Target: a volume per atom of 15.42 Å³ for Ni3CuAg2Sn2 (Pm), to within 0.01 Å³, by varying the biaxial strain in the (010) plane. Calculations were done with MACE-MPA-0 in MACE. Only 0, +0.5, +1 and +1.5 % can be used as settings for the runs.

At 0 % the result is 15.16 Å³. At this stage the value is too low. Given that stretching a crystal usually gives it more volume, the next setting is +0.5 %, at 15.25 Å³.

Linearly, the target should lie near +1.44 %. The closest setting available is +1.5 %, and it gives 15.42 Å³. That is within the tolerance of the target, so the search stops here.